### Finding the biaxial strain in the plane normal to [001] that gives KTlS2 (R-3m) the wanted band gap

This search looks for the biaxial strain in the plane normal to [001] that gives KTlS2 (R-3m) a band gap of 0.96 eV, within 0.01 eV. All runs use PBEsol in the unnamed code. Only a fixed set of settings is available for runs, namely -2.23, -1.47, 0 and +4.27 %.

We start at 0 % and get 0.89 eV.
The value is too low, but one run does not show the direction. We try -1.47 % next and get 0.94 eV.
From a straight line through the last two points, the target should be at roughly -2.06 %. At -2.23 %, the nearest setting, we get 0.96 eV.
The target of 0.96 eV is met within the tolerance, and the search ends here.